Calculations with SCC-DFTB in DFTB+ 25.1 are used to find the biaxial strain in the (0001) plane at which the maximum zone-centre phonon frequency without LO shift of C (P6_3/mmc) matches 1496 cm⁻¹, with a tolerance of 10 cm⁻¹. Runs were possible at -2, -1, 0, +1 and +2 % only, and the discussion below is confined to these settings.

Beginning at 0 %, the first run returns 1422 cm⁻¹. The result is too low. Since one run alone does not indicate the direction in which to proceed, a further calculation follows at -1 %, which yields 1489 cm⁻¹. As this value is within the tolerance of the target, the search is concluded, having required two runs in total.